**Finding the strain along [001] under uniaxial stress that gives CoNiCu2 (Pmm2) a chosen mean nearest-neighbour distance**

We seek the strain along [001] under uniaxial stress at which CoNiCu2 (Pmm2) has a mean nearest-neighbour distance of 2.5089 Å, to within 0.0007 Å, and we use EAM in LAMMPS to find it. We can run the calculation only at 0, +0.5, +1 and +1.5 %.

The search opens with a run at 0 %. It yields 2.5129 Å. An extreme setting starts the search, and its result exceeds the target. This leaves candidates on one side only. Among them, +0.5 % comes next and gives 2.5092 Å. This meets the target 2.5089 Å within the tolerance and ends the search after two runs.